# Matching a prescribed mean nearest-neighbour distance within crystals that contain silicon

Which of 10 crystals that contain silicon has a mean nearest-neighbour distance of 2.070 Å, to within 0.020 Å? The mean nearest-neighbour distance is obtained candidate by candidate from SevenNet-0 calculations in SevenNet 0.13.0.

The table below lists the candidates together with their known mean atomic mass.

| candidate | structure | mean atomic mass (u) |
|---|---|---|
| Si5Sn2Pb | P-42m | 73 |
| SiGeSnO6 | Cc | 35 |
| PdIrRu2Si2 | P-6m2 | 93 |
| Zr2SiN4 | R3m | 38 |
| Cs2SiF6 | Fm-3m | 45 |
| BaSiCO | P3m1 | 48 |
| Hf5AlSiC3 | R3m | 98 |
| NbSi2C3 | P3m1 | 31 |
| TaVSi4 | C2/m | 57 |
| Si3Ge | Cm | 39 |

For crystals that contain silicon, previous results show a larger mean nearest-neighbour distance in most cases where the mean atomic mass is higher. This relation directs the search.

PdIrRu2Si2 is taken first and gives 2.480 Å.

Since the result is too high, TaVSi4 is chosen next for its lower mean atomic mass (57 u). Its calculation yields 2.590 Å.

For TaVSi4, the value departs from the target rather than approaching it. The mean atomic mass thus accounts for only part of the variation, and further candidates are needed. A result above the target calls for a crystal with a lower mean atomic mass. The next candidate, SiGeSnO6 (35 u), gives 1.733 Å.

Joining the two latest results by a straight line gives a mean atomic mass of roughly 44 u for the target. Among those left, Cs2SiF6 (45 u) is nearest, and its result is 2.063 Å.

The result matches the target of 2.070 Å within the tolerance, so this is the crystal that was looked for.